Among 13 crystals of two elements, the search looks for a Young's modulus of 115.1 GPa, allowing 9.0 GPa. Each candidate is calculated separately with PET-OMat-S in UPET 0.3.1.

The table lists the volume per atom of every candidate, taken from earlier calculations.

| candidate | structure | volume per atom (Å³) |
|---|---|---|
| Si4Pb | R3m | 24.0 |
| TiRe2 | P6_3/mmc | 16.4 |
| WMo8 | I4/mmm | 15.8 |
| Mg2Pd | P6_222 | 19.2 |
| GaP | wurtzite | 20.9 |
| ZrS | NiAs type | 17.7 |
| Cr5Co | Cmmm | 11.5 |
| WSi2 | P6_222 | 13.6 |
| AlTe | rock salt | 25.1 |
| NiPt3 | Cu3Au type | 14.5 |
| Co2Cu | CdI2 type | 11.2 |
| Al2S3 | R-3c | 17.5 |
| TiZn2 | I4/mmm | 15.2 |

The choice of the next candidate follows a trend from earlier results for crystals of two elements: where the volume per atom is larger, the Young's modulus is mostly lower. The calculation for ZrS comes first and yields 251.2 GPa. This is too high, so the next candidate has a larger volume per atom: Si4Pb, with 24.0 Å³. It gives 87.1 GPa. The result falls short of the target. Next comes GaP, whose volume per atom is smaller at 20.9 Å³. Result: 117.8 GPa. This crystal is the one sought, and the search stops after three runs.